Our question: at what biaxial strain in the (100) plane does the band gap of Mo4Se3S5 (Cm) reach 0.99 eV, within 0.01 eV? We answer it with r2SCAN+D3(BJ) calculations in GPAW. We can only run the calculation at a fixed set of settings. These are -3.6, -2.4, -1.2 and 0 %.

First try: 0 %. This gives 0.90 eV. The first run sat at the edge of the available settings. Its result was too low, so every remaining candidate lies on one side. We try -2.4 % and get 1.05 eV. A linear estimate from the last two runs puts the target near -1.4 %. We take the closest setting we have, -1.2 %. The result is 0.99 eV. That meets the tolerance. No further runs are needed.

Here is the full list of runs. The order is the order of calculation.

```
strain (%)  band gap (eV)
0                    0.90
-2.4                 1.05
-1.2                 0.99
```